For Li2O (antifluorite), we search for the share of Li replaced by Na that gives a density of 2.055 g/cm³ within 0.020 g/cm³, calculating each setting with PBE in VASP 6.6.1. Keep in mind that calculations are available only at 0, 12.5, 62.5, 87.5 and 100 %, so the answer has to be one of these settings.

Starting at 87.5 %, we find 2.316 g/cm³.

Too high. To learn which direction helps, we make a second run at 100 % and obtain 2.352 g/cm³.

Moving away from the target tells us to reverse. A run at 12.5 % yields 2.058 g/cm³.

That is close enough to the target of 2.055 g/cm³, and the search ends after three runs.

The following table gathers every run from the steps above, in the order they were made.

```
share replaced (%)	density (g/cm³)
87.5	2.316
100	2.352
12.5	2.058
```